At which shear strain between [11-20] and [1-100] does the band gap of SnS2 (CdI2 type) come to 1.22 eV, within 0.01 eV? I settle this with PBE+D3(BJ) calculations in VASP. I can run the calculations only at the following settings: 0, +1.5, +3 and +4.5 %.

At +4.5 %, the first calculation yields 1.03 eV. I began at the extreme setting of the range. That result fell short of the target, which leaves only the settings on one side. With +1.5 % I get 1.17 eV. The linear estimate from the last two runs is about +0.4 %. The closest setting is 0 %. It gives 1.23 eV. This is close enough to 1.22 eV, so no further run is needed.